Determination of the strain along [001] under uniaxial stress at which WP2 (C2/m) attains a prescribed volume per atom

This problem asks for the strain along [001] under uniaxial stress that brings the volume per atom of WP2 (C2/m) to 14.86 Å³, within 0.02 Å³. Each run is a PET-MAD-S 1.6 calculation in UPET 0.3.1. Only the settings -2.4, -1.2, 0, +1.2 and +2.4 % are available for the runs.

The first run, at -2.4 %, gives 14.53 Å³. The result so far is too low, and since stretching a crystal usually gives it more volume, the setting -1.2 % is the appropriate next step. It gives 14.60 Å³. Drawing a straight line through the last two points puts the target near +3.3 %. The next run is therefore made at +2.4 %, the nearest available setting, and gives 14.86 Å³. The target is thus met within the tolerance, and the search concludes after three runs.